Task: find the pressure at which the change in volume per atom of Sb (Pm-3m) reaches −1.300 %, within 0.200 %. Calculations use PBEsol in GPAW. Runs can only be made at the following settings: 0.5, 1, 1.5 and 2 GPa.

Starting at 1.5 GPa, the result is −2.326 %.

The result lies below the target. A second run at 0.5 GPa is made to find the direction and yields −0.811 %.

A straight line through the two latest points meets the target near 0.82 GPa, so 1 GPa is chosen. Result: −1.585 %.

Outcome: no setting found. The results for the neighbouring settings 0.5 GPa and 1 GPa enclose the target, −1.300 %, but each lies outside the tolerance. Of the two, 1 GPa comes closest with −1.585 %, and interpolating linearly gives the target at roughly 0.82 GPa.

The table below lists all runs described above, in the order in which they were made.

| pressure (GPa) | change in volume (%) |
|---|---|
| 1.5 | −2.326 |
| 0.5 | −0.811 |
| 1 | −1.585 |